## The refractive index across crystals of three elements: finding a match

Our goal is a crystal with a refractive index of 2.38, within 0.03, among 14 crystals of three elements. With PBEsol in VASP 6.6.1, we calculate one candidate at a time until we find one. Before starting, we gather the band gap of each candidate from earlier calculations in the following table.

| candidate | band gap (eV) |
|---|---|
| Ca3WO6 (R-3) | 3.364 |
| Mg5CdSe6 (P3m1) | 1.737 |
| NaAgCl2 (R-3m) | 2.384 |
| Hf3SiO8 (Immm) | 2.683 |
| YBiO3 (P3m1) | 2.332 |
| ScTaO4 (Cmmm) | 2.538 |
| CaHgO2 (R-3m) | 2.232 |
| NaNbO3 (Cmcm) | 1.786 |
| GaBiO3 (Cm) | 2.025 |
| MgTa2O6 (Amm2) | 3.588 |
| MgCdS2 (Cm) | 2.009 |
| CsKF2 (P4/mmm) | 5.011 |
| CaSiN2 (I-42d) | 3.964 |
| SrZrO3 (cubic perovskite) | 3.285 |

For crystals of three elements, earlier results suggest that a larger band gap mostly goes with a lower refractive index. This trend helps us decide which candidate to try next.

The calculation for CaSiN2, our first candidate, yields 2.25. Too low. A crystal with a smaller band gap should bring us closer, so we try MgTa2O6 with 3.588 eV, which gives 1.71. Against our expectation, the result for MgTa2O6 moved away from the target, a reminder that the band gap is only a rough guide. The search continues. Since we are below the target, the next candidate should have a smaller band gap. We choose NaNbO3, whose band gap is 1.786 eV, and get 2.51. A straight line through the last two results puts the target at a band gap of about 2.079 eV. Nearest remaining: GaBiO3 (2.025 eV), which gives 2.39. This crystal is therefore the one we were looking for, and the search ends here.